# Matching the ionisation energy to a target across films with (100) faces

Among 9 films with (100) faces, which reaches an ionisation energy of 5.64 eV to within 0.10 eV? SIESTA 5.4.2 calculations with PBEsol, one candidate at a time, will tell. Before the property calculations, each structure was relaxed with PBE.

The band gap of each candidate is known from earlier calculations:

```
candidate	crystal structure	film	band gap (eV)
Si3Ge(100)	C2	10.1 Å, H-capped	0.3
Ba2PdO3(100)	Immm	3.9 Å	0.5
KLi2PS4(100)	I-42m	16.3 Å	2.4
KLaHf2O6(100)	Imm2	11.7 Å	3.6
ZnCd4Te5(100)	Imm2	9.2 Å	1.6
Sr2TiSnO6(100)	I4/m	11.3 Å	2.6
Al2O3(100)	C2/m	11.6 Å	4.2
Si2Ge2SnC(100)	Imm2	3.8 Å	0.8
SiGeO4(100)	P2_1	4.4 Å	3.9
```

Among films with (100) faces, a larger band gap has mostly gone with a higher ionisation energy in earlier results, and the search uses this. Starting with Ba2PdO3(100), the ionisation energy comes out at 1.37 eV. Since that is too low, KLaHf2O6(100), with a larger band gap of 3.6 eV, is next. Result: 5.80 eV. Above the target. Next is Sr2TiSnO6(100), whose band gap is smaller at 2.6 eV, with a result of 5.98 eV. With Sr2TiSnO6(100) the result moved the wrong way, which shows that the band gap does not account for everything. Since that is too high, KLi2PS4(100), with a smaller band gap of 2.4 eV, is next. Result: 5.65 eV. It meets the target 5.64 eV, and the search ends with this crystal.